Matching a set formation energy among crystals of space group I-42m

The task is to find, among 13 crystals of space group I-42m, one whose formation energy is -0.2806 eV/atom within 0.0300 eV/atom. Calculations use r2SCAN in the unnamed code, one crystal at a time.

Known volume per atom of the candidates, from earlier calculations, is listed below.

| candidate | volume per atom (Å³) |
|---|---|
| SrLaNb2O6 | 13.2 |
| GaCd2CuS4 | 21.8 |
| ZnAu2SnSe4 | 26.0 |
| Au3PS4 | 21.0 |
| In4GeSb2Se | 32.5 |
| Ge4SnPb3 | 31.1 |
| Cu2AgSbSe4 | 24.2 |
| MgCu2SiSe4 | 21.9 |
| CdAg2SiSe4 | 25.7 |
| CdCu2GeTe4 | 28.7 |
| Cu2ZnSnS4 | 19.8 |
| ZnGa2SiN4 | 10.8 |
| CdAu2GeTe4 | 31.6 |

Earlier results for crystals of space group I-42m show that those with a larger volume per atom mostly have a higher formation energy. This guides the choice here.

1. Calculated first, SrLaNb2O6 has a formation energy of -3.0533 eV/atom.
2. Too low, so next is CdAu2GeTe4, with its larger volume per atom (31.6 Å³). It comes out at -0.1487 eV/atom.
3. A straight line through the last two results puts the target at a volume per atom of about 30.8 Å³. Of those left, Ge4SnPb3 comes nearest (31.1 Å³) and gives 0.1798 eV/atom.
4. The result for Ge4SnPb3 moved away from the target, against the rule of thumb. Volume per atom is not all that counts. The search goes on. Since the value is too high, the next candidate is ZnAu2SnSe4, with a smaller volume per atom of 26.0 Å³. Its result is -0.2714 eV/atom.

This crystal is the one looked for, found after four runs.